This search asks at which biaxial strain in the (100) plane the density of Ta2O5 (Pmmn) reaches 7.487 g/cm³, within 0.007 g/cm³. PBEsol calculations in VASP answer it. The data set contains runs at -0.5, 0, +0.5 and +1 % only.

The search begins at 0 %, which gives 7.584 g/cm³. So far the result is too high. Because stretching a crystal usually lowers its density, the next run uses +1 % and obtains 7.489 g/cm³. The result is close enough to the target, and no further run is needed.